### Which pressure gives Ti2AlBiO6 (P4/mmm) the right lattice parameter c

Here we're looking for the pressure that gives Ti2AlBiO6 (P4/mmm) a lattice parameter c of 7.8474 Å, within 0.0060 Å. The calculations are done with MACE-MPA-0 in MACE. The runs are limited to 0, 2.5, 5, 7.5 and 10 GPa, with nothing in between.

Starting at 7.5 GPa, we get 7.7741 Å. So far the result is too low. The physics helps here: pressure usually shortens the lattice parameters. Following that, we pick 2.5 GPa, which comes out at 7.8361 Å. The last step helped but fell short. Going on to 0 GPa, we get 7.8678 Å. We end up between 0 GPa and 2.5 GPa, two adjacent settings whose results straddle 7.8474 Å. Neither is close enough. If we pick the nearer, that's 2.5 GPa at 7.8361 Å, and a straight line between the two results crosses the target at around 1.6 GPa.

Here are all the runs from above, in the order we did them.

```
pressure (GPa)   c (Å)
7.5             7.7741
2.5             7.8361
0               7.8678
```